Density of Na2S (antifluorite) as a function of biaxial strain in the (001) plane

Target: a density of 1.944 g/cm³ (tolerance 0.004 g/cm³) for Na2S (antifluorite), adjusted through the biaxial strain in the (001) plane. Method: r2SCAN, VASP 6.6.1. The computed settings are restricted to -1.6, -0.8, 0, +0.8 and +1.6 %.

The search starts at 0 %, with a result of 1.902 g/cm³.

It is known that stretching a crystal usually lowers its density. As the value so far is too low, the next run used -1.6 % and yielded 1.943 g/cm³. The result agrees with the target of 1.944 g/cm³ within the tolerance, so no further runs were made.